The aim was to identify the biaxial strain in the (100) plane at which BPO4 (I-4) has a mean nearest-neighbour distance of 1.4731 Å, within 0.0004 Å. To this end, PET-OMAD-S+D3(BJ) calculations were carried out with UPET. Only the settings -1.5, 0, +1.5 and +3 % could be sampled in the calculations.

The first calculation, performed at +3 %, yielded 1.4818 Å.

The value obtained so far was too high. Since stretching a crystal usually moves its atoms apart, the search moved to 0 %, which gave 1.4761 Å.

Linear estimation from the last two runs gives approximately -1.6 %. The calculation was therefore performed at -1.5 %, the nearest setting available, and gave 1.4728 Å.

The deviation from the target of 1.4731 Å is smaller than the tolerance, and the search was stopped at this point.

The following table collects every run described in this section, in the sequence in which it was carried out.

\begin{tabular}{lr}
\hline
strain (\%) & mean nearest-neighbour distance (Å) \\
\hline
3 & 1.4818 \\
0 & 1.4761 \\
-1.5 & 1.4728 \\
\hline
\end{tabular}